The aim is to find the strain along [1-100] under uniaxial stress at which the volume per atom of Al10WMo (P312) reaches 15.38 Å³, to within 0.01 Å³. Calculations with PBE in VASP are used for this. Runs can be performed only at -1, -0.5, 0, +0.5 and +1 %.

The first run, at 0 %, gives 15.47 Å³. So far the value is too high. It is known that stretching a crystal usually gives it more volume. Accordingly, -0.5 % is tried next and gives 15.42 Å³. By a linear estimate the target lies at about -0.90 %. The nearest setting is -1 %, and it returns 15.38 Å³. That is close enough to 15.38 Å³, and the search finishes here.